Using PBEsol in VASP 6.6.1, we search for the pressure at which the entropy at 298 K of TiC (rock salt) equals 12.12 J/(K·mol of atoms) within 0.05 J/(K·mol of atoms). In this exercise, calculations are limited to 0, 3, 6 and 12 GPa.

We start at 12 GPa and get 11.06 J/(K·mol of atoms). Our first run sat at the end of the range of settings, and its value came out too low. Only settings on one side remain, so we try 6 GPa next, which gives 11.54 J/(K·mol of atoms). Drawing a straight line through the last two results, we expect the target at about -1.3 GPa. We run at the closest available setting, 0 GPa, and get 12.09 J/(K·mol of atoms). This lies within the tolerance of the target, so no further runs are needed.